### Locating the biaxial strain in the (0001) plane that gives Ga3InO6 (R3) a chosen volume per atom

This brief seeks the biaxial strain in the (0001) plane that brings the volume per atom of Ga3InO6 (R3) to 10.37 Å³ within 0.02 Å³, using PET-OMAD-S+D3(BJ) in UPET 0.3.1. The choice of setting is confined to 0, +1, +2 and +3 %.

First run: 10.26 Å³ at 0 %. Because stretching a crystal usually gives it more volume, a value that is too low points towards +1 %. That setting yields 10.38 Å³. The result is close enough to the target, and no further runs are needed.